**Going through crystals of two elements to match a median optical transition energy**

Here we have 11 crystals of two elements, and we want the one whose median optical transition energy is 6.0 eV, give or take 0.3 eV. The median optical transition energy of each candidate gets calculated with PBEsol in GPAW, one after the other. From earlier calculations we already know the minimum direct gap of each candidate:

```
candidate,minimum direct gap (eV)
GaAs (wurtzite),0.4
CaF2 (fluorite),7.5
BaO (NiAs type),2.4
BP (zinc blende),3.4
Mg2C3 (Pnnm),2.6
ZnS (P6_3mc),2.1
PbSe (rock salt),0.2
SiN2 (Pa-3),5.7
In3Os (P4_2/mnm),0.7
TiO2 (I4_1/amd),2.4
AlN (wurtzite),4.1
```

We can lean on earlier results here. For crystals of two elements, a larger minimum direct gap mostly comes with a higher median optical transition energy. First up is SiN2, at 10.3 eV. The value is too high. A crystal with a smaller minimum direct gap is taken next, BaO (2.4 eV), and gives 7.2 eV. If the change between the last two results were linear, the target would sit at a minimum direct gap of about 1.1 eV. Among those left, In3Os is closest at 0.7 eV. It gives 2.8 eV. From a straight line through the last two results, we'd want a minimum direct gap around 1.9 eV. That points to ZnS (2.1 eV), with a result of 6.1 eV. Here we have it: this crystal is the one we wanted.